Which of 10 crystals that contain arsenic has a shear modulus of 51.8 GPa, within 1.0 GPa? The shear modulus is calculated for one candidate at a time, with MACE-MPA-0 in MACE.

The mean nearest-neighbour distance of every candidate is known from earlier calculations. It is listed in the following table.

```
candidate    structure  mean nearest-neighbour distance (Å)
In2AsP            R-3m                               2.7905
Al4As3P          P-43m                               2.4253
AlInAs2            R3m                               2.5194
In4Sb3As         P-43m                               2.7714
ScVAlAs         Pmn2_1                               2.5505
Al3In3AsP5        P3m1                               2.4632
PbAs2O6          P-31m                               1.9539
Ga3CuAs2Se2      P-4m2                               2.4558
Hf5As5O2          C2/m                               2.3940
RbLuAsI            R3m                               3.0650
```

Earlier results for crystals that contain arsenic suggest a rule. A larger mean nearest-neighbour distance mostly comes with a lower shear modulus. Candidates were chosen with this in mind.

The search begins with RbLuAsI, which gives 6.5 GPa. The result is below the target. So the next candidate has a smaller mean nearest-neighbour distance: PbAs2O6, at 1.9539 Å. It gives 52.5 GPa. This crystal is the one sought. The search needed two runs in total.